Among 15 crystals of space group Fm-3m, we looked for a crystal whose mean nearest-neighbour distance came to 2.2585 Å, to within 0.0300 Å, running PBE in Quantum ESPRESSO 7.5 for one candidate at a time.

The table below gave the mean atomic mass of each candidate, known before the search started.

| candidate | mean atomic mass (u) |
|---|---|
| Tl3BiF6 | 94 |
| Cs2TlNiF6 | 64 |
| Mn6FeIrN2 | 61 |
| AlW3 | 145 |
| Ba2FeMoO6 | 52 |
| WPb3S6 | 100 |
| HfCrF6 | 43 |
| LiPt7 | 172 |
| K2CoAgF6 | 36 |
| Ba2ZrPbO6 | 67 |
| ZrTaF6 | 48 |
| Na2YAuCl6 | 54 |
| Sr2HfGeO6 | 52 |
| Ca2ZrTiO6 | 32 |
| Cs2CaHgF6 | 62 |

The choice was guided by earlier results for crystals of space group Fm-3m, where those with a higher mean atomic mass mostly also had a larger mean nearest-neighbour distance.

The first candidate was Ca2ZrTiO6, and its mean nearest-neighbour distance came out as 2.1356 Å.

Since the result was below the target, we moved to a higher mean atomic mass and took ZrTaF6 (48 u), which gave 2.0688 Å.

The result for ZrTaF6 moved away from the target, against the rule of thumb, so mean atomic mass was not all that mattered. We went on with the search. With the result below the target, we chose Ba2ZrPbO6, which had a higher mean atomic mass at 67 u, and got 2.2901 Å.

From the last two results, a straight line gave about 64 u as the mean atomic mass to aim for. Among the remaining crystals Cs2TlNiF6 was closest, at 64 u, and it gave 2.2686 Å.

That matched 2.2585 Å, which made this the crystal we had been after.